The task is to find which of 13 crystals of three elements comes to a minimum direct gap of 0.78 eV, allowing 0.10 eV. The candidates are calculated with MGGAC in VASP, one at a time. Before these calculations, the crystal structures were relaxed with r2SCAN, which is another method.

For every candidate, the mean atomic mass is already available, as shown below.

| candidate | mean atomic mass (u) |
|---|---|
| HfPbO3 (P6_3/mmc) | 86.7 |
| ZnSnSb2 (P-4m2) | 106.9 |
| ScAl3N4 (P3m1) | 22.7 |
| Al5InN6 (P3m1) | 27.8 |
| TlAgS (Pnma) | 114.8 |
| Mg2SnO4 (Pbam) | 33.0 |
| In5As4P (Imm2) | 90.5 |
| YAgO2 (P6_3/mmc) | 57.2 |
| CuInS2 (P-4m2) | 60.6 |
| CaIn2O4 (spinel) | 47.7 |
| MgHfN2 (R-3m) | 57.7 |
| Cd5Se4S (R3m) | 91.0 |
| Al2GaN3 (P4/nmm) | 27.6 |

Earlier results for crystals of three elements show that those with a higher mean atomic mass mostly have a lower value of the minimum direct gap. This was used to guide the choice of candidates.

Starting with In5As4P, the minimum direct gap comes out as 1.12 eV.

The result lies above the target, so Cd5Se4S is tried next, as its mean atomic mass is higher (91.0 u). It gives 1.76 eV.

Against the rule of thumb, Cd5Se4S gives a value further from the target. So the mean atomic mass is only a rough guide, and more candidates are tried. Since the result is above the target, a crystal with a higher mean atomic mass is chosen next. This is TlAgS, whose mean atomic mass is 114.8 u, and it gives 0.77 eV.

This is within the tolerance of the target, so this crystal is the one that was looked for.